This entry searches for the share of Sn replaced by Pb at which the formation energy of ThCoSn (P-62m) is −0.2519 eV/atom, allowing 0.0100 eV/atom. r2SCAN calculations in VASP supply the values. The calculations can be set up at 0, 33.3, 66.7 and 100 %, and at no other settings.

First run: at 66.7 %, the value is −0.3269 eV/atom. This is below the target. To see how the value responds, I run at 100 % as well and get −0.2497 eV/atom. The result is within the tolerance, so no further runs are needed. The search took two runs in total. By interpolation, the value would be exactly −0.2519 eV/atom near 99.1 %.